**Searching among crystals that contain magnesium for a target elastic constant C11**

Among 10 crystals that contain magnesium, we look for an elastic constant C11 of 294.6 GPa, within 9.0 GPa. The elastic constant C11 of each candidate is calculated in turn, with PBE+D3(BJ) in CP2K. The following table gives the volume per atom for each candidate, as obtained in earlier calculations.

| candidate | volume per atom (Å³) |
|---|---|
| MgTl2As2 (R-3m) | 26.7 |
| MgSnO3 (R-3) | 11.7 |
| MgAuSn (half-Heusler) | 22.5 |
| SrMgF4 (P4/mmm) | 13.5 |
| MgGeO3 (R-3) | 10.1 |
| Mg2SeS (R3m) | 24.6 |
| Mg4ZnSe5 (I4/m) | 20.2 |
| MgCuSn (half-Heusler) | 19.9 |
| MgAl2As2 (R-3m) | 21.3 |
| LiMgSn (half-Heusler) | 21.6 |

For crystals that contain magnesium, earlier results give a useful rule: the volume per atom and the elastic constant C11 mostly move in opposite directions, so a larger volume per atom points to a lower elastic constant C11. We let this guide the search.

The search starts at Mg4ZnSe5, and the elastic constant C11 we obtain is 132.1 GPa. We fell short, so next comes MgGeO3, whose volume per atom of 10.1 Å³ is smaller. Its result is 335.4 GPa. A straight line through the last two results puts the target at a volume per atom of about 12.1 Å³. Of the candidates left, MgSnO3 comes nearest, with 11.7 Å³, and it gives 272.2 GPa. After three runs, the search ends without a match. The results so far, together with the rule that guided the search, place the wanted crystal at a volume per atom between 10.1 Å³ and 11.7 Å³, but none of the untried candidates falls in that range. The closest result was that of MgSnO3, at 272.2 GPa.